# Target bulk modulus search across crystals that contain manganese

We search 14 crystals that contain manganese for one with a bulk modulus of 140 GPa, give or take 7 GPa, running PET-OMat-S in UPET for one candidate at a time. The volumes per atom of the candidates come from earlier calculations and are listed below.

| candidate | structure | volume per atom (Å³) |
|---|---|---|
| MnCuSe2 | P3m1 | 22.4 |
| MnCd4Te4Se | R3m | 34.1 |
| Ba2HfMnO6 | P4/mmm | 13.9 |
| MnCd2 | P4/mmm | 22.4 |
| BaMnF6 | Fm-3m | 21.9 |
| MnAlInNi | P4mm | 14.4 |
| Mn2NiAuSb2 | R3m | 19.8 |
| Mn2Co3Pt2 | I4/mmm | 12.2 |
| MnAlCo2 | P4/mmm | 11.5 |
| MnCdTe2 | Pmn2_1 | 34.1 |
| Mn2AlCo4Ge | P4/mmm | 11.6 |
| K5NaMnCl8 | Immm | 31.5 |
| Sr2MnCrO6 | P4/mmm | 11.6 |
| MnFe3 | Pmm2 | 10.2 |

Among crystals that contain manganese, a larger volume per atom mostly goes with a lower bulk modulus, according to earlier results. The search uses this to pick candidates.

We begin the search at MnAlCo2, which yields 184 GPa. Too high. We pick MnAlInNi with a larger volume per atom of 14.4 Å³ and obtain 104 GPa. From the last two results, a straight line places the target at a volume per atom of about 13.1 Å³. Ba2HfMnO6, with 13.9 Å³, lies closest and yields 137 GPa. The calculation for Ba2HfMnO6 returns 137 GPa, which meets the target after three runs.